Problem: which of 16 crystals that contain platinum has an elastic constant C13 of 161 GPa within 7 GPa? The elastic constant C13 is calculated one candidate at a time with r2SCAN in VASP.

Earlier calculations give the following values of volume per atom for the candidates.

```json
[
  {"candidate": "HgPt", "structure": "P4/mmm", "volume per atom (Å³)": 17.8},
  {"candidate": "PtS", "structure": "P4_2/mmc", "volume per atom (Å³)": 18.7},
  {"candidate": "Rb2PtC2", "structure": "P-3m1", "volume per atom (Å³)": 26.3},
  {"candidate": "LaPt2Sn", "structure": "P4/mmm", "volume per atom (Å³)": 21.5},
  {"candidate": "K2PtC2", "structure": "P-3m1", "volume per atom (Å³)": 23.8},
  {"candidate": "K2PtCl4", "structure": "P4/mmm", "volume per atom (Å³)": 29.0},
  {"candidate": "PtSb", "structure": "NiAs type", "volume per atom (Å³)": 20.9},
  {"candidate": "SrPt2O6", "structure": "P-31m", "volume per atom (Å³)": 14.2},
  {"candidate": "PdPt", "structure": "P4/mmm", "volume per atom (Å³)": 15.1},
  {"candidate": "PtSe", "structure": "P4_2/mmc", "volume per atom (Å³)": 21.7},
  {"candidate": "Co3PtSi4", "structure": "R3", "volume per atom (Å³)": 11.5},
  {"candidate": "MnPt", "structure": "P4/mmm", "volume per atom (Å³)": 15.0},
  {"candidate": "NiPt", "structure": "P4/mmm", "volume per atom (Å³)": 13.0},
  {"candidate": "PtAs", "structure": "NiAs type", "volume per atom (Å³)": 17.8},
  {"candidate": "NbAl5Pt2", "structure": "I4/mmm", "volume per atom (Å³)": 15.3},
  {"candidate": "CoPtO2", "structure": "R-3m", "volume per atom (Å³)": 10.3}
]
```

In earlier results for crystals that contain platinum, the elastic constant C13 mostly falls as the volume per atom rises: a larger volume per atom goes with a lower elastic constant C13. The candidates are chosen accordingly.

1. LaPt2Sn is calculated first. Its elastic constant C13 is 90 GPa.
2. The result falls short of the target. The next candidate has a smaller volume per atom: NbAl5Pt2 (15.3 Å³), giving 116 GPa.
3. The value is below the target, which calls for a smaller volume per atom. Co3PtSi4, at 11.5 Å³, gives 171 GPa.
4. A linear estimate gives about 12.2 Å³ for the volume per atom required. Among the candidates not yet calculated, NiPt is closest at 13.0 Å³. Its result is 187 GPa.
5. Deviation: the result for NiPt lies further from the target, although its volume per atom suggested otherwise. The volume per atom is not decisive by itself. The search is continued. Since the value lies above the target, MnPt is chosen for its larger volume per atom of 15.0 Å³. It yields 156 GPa.

The tolerance is met, and this crystal is the one looked for. The search took five runs.